Which of 11 crystals that contain cadmium has an effective hole mass of 0.250 mₑ, within 0.030 mₑ? We calculate the effective hole mass one candidate at a time with PBEsol in Quantum ESPRESSO. The table below lists the band gap for each candidate, taken from earlier calculations.

| candidate | structure | band gap (eV) |
|---|---|---|
| Cd4Te3S | Cm | 0.30 |
| Mg2ZnCd5O8 | Cm | 0.43 |
| CdHgW2O8 | P2 | 2.25 |
| Zn5Cd2S7 | R3m | 1.39 |
| Mg4CdS5 | I-4m2 | 2.58 |
| AlGaCdTe4 | I-4 | 1.28 |
| MnCd2S3 | Imm2 | 0.41 |
| MgZnCdS3 | P3m1 | 1.67 |
| NaCdBO3 | C2/c | 2.03 |
| Mg2Zn3CdS6 | P31m | 2.11 |
| CdPb3Se4 | R-3m | 0.33 |

For crystals that contain cadmium, earlier results link a larger band gap mostly to a larger effective hole mass. We pick candidates with this in mind.

A first calculation for MgZnCdS3 yields 0.439 mₑ. That is too high, so we take a crystal with a smaller band gap: AlGaCdTe4, with 1.28 eV. It gives 0.247 mₑ. That matches the target 0.250 mₑ within the tolerance, and the search stops at this crystal after two runs.